### Band gap among crystals that contain selenium

The task is to find, among 11 crystals that contain selenium, one with a band gap of 4.97 eV, within 0.20 eV. Candidates are calculated one by one with GLLB-SC in GPAW 26.7.0. The geometries used here were relaxed with PBEsol first.

Each candidate's mean atomic mass is already available. The table shows it:

```
candidate         structure  mean atomic mass (u)
Cd5TeSe2S2             Imm2                 91.17
Mg2HgTe2Se             Imm2                 97.23
Zn4Be2TeSe3S2            Cm                 59.01
Li2HfPbSe4             Pmm2                 89.43
Zn2CdSe2S              P3m1                 72.20
Na2Se          antifluorite                 41.65
Pb2SeS                 C2/m                131.36
KSe                   P-62m                 59.03
FeSeS                Pmn2_1                 55.63
KNaSe                  Pnma                 47.02
GeSeS                    C2                 61.22
```

Earlier work on crystals that contain selenium links mean atomic mass to band gap. A higher mean atomic mass mostly comes with a smaller band gap. The choice of candidates follows this.

First comes Cd5TeSe2S2. The calculated band gap is 1.06 eV. Too low. Next comes Na2Se, whose mean atomic mass is lower at 41.65 u. Its result is 4.82 eV. Its result meets the target of 4.97 eV. This crystal is the answer.